The search covers 13 crystals that contain tin. For each candidate, VASP 6.6.1 calculates the density with LDA. The target is 5.55 g/cm³, with a tolerance of 0.20 g/cm³.

The following table lists the mean atomic mass of the candidates, which is already known.

| candidate | structure | mean atomic mass (u) |
|---|---|---|
| SiSn2 | P3m1 | 89 |
| CuPtSn2 | P-3m1 | 124 |
| NiCu3Ag2Sn2 | Pm | 88 |
| SnPbTeSe | I-4m2 | 133 |
| AuPd5Sn6 | P-3m1 | 120 |
| MgSn2Br6 | P-31m | 82 |
| GeSn2C | R3m | 81 |
| Cu5Au4Sn3 | P3m1 | 122 |
| SnO2 | P3_221 | 50 |
| HfSnSe4 | P2/m | 102 |
| In2AgSn | Cmmm | 114 |
| MgCdSn2O6 | R3 | 47 |
| Hf4TiSi2SnO16 | P-4m2 | 50 |

For crystals that contain tin, earlier results show a trend. Where the mean atomic mass is higher, the density is mostly higher. The choice of candidates follows this trend.

CuPtSn2 is calculated first. It gives 10.97 g/cm³.

This result is too high. The next candidate therefore has a lower mean atomic mass. It is SnO2, with a mean atomic mass of 50 u. Its result is 5.69 g/cm³.

This crystal is the one that was looked for. The search ends here.